Using PET-MAD-S 1.6+D3(BJ) in UPET, we searched for the pressure that brings the mean nearest-neighbour distance of CdSnO2 (P2_1/m) to 2.0797 Å, with a tolerance of 0.0020 Å. The set of settings we were able to run comprises 0, 2, 4 and 8 GPa and nothing else.

A first run at 2 GPa yielded 2.1019 Å. The value obtained so far was too high, and since pressure usually brings the atoms closer together, the search moved to 4 GPa, which gave 2.0926 Å. A straight line through the last two runs reaches the target at about 6.8 GPa. The nearest available setting is 8 GPa, and the run there gave 2.0799 Å. This lies within the tolerance, so the search ended here after three runs.